A chosen lattice parameter a for Cu3Au (Cu3Au type), reached by varying the pressure

At which pressure does the lattice parameter a of Cu3Au (Cu3Au type) reach 3.665 Å, within 0.006 Å? Calculations with PBEsol in GPAW 26.7.0 should answer this. Only a fixed set of settings can be run here: 0, 5, 10, 15 and 20 GPa.

At 0 GPa, the result is 3.730 Å. So far the result is too high. We know that pressure usually shortens the lattice parameters. That points to 5 GPa, which gives 3.696 Å. A straight line through the last two runs reaches the target at about 9.6 GPa. The nearest available setting is 10 GPa, which gives 3.666 Å. This meets the target, and we stop.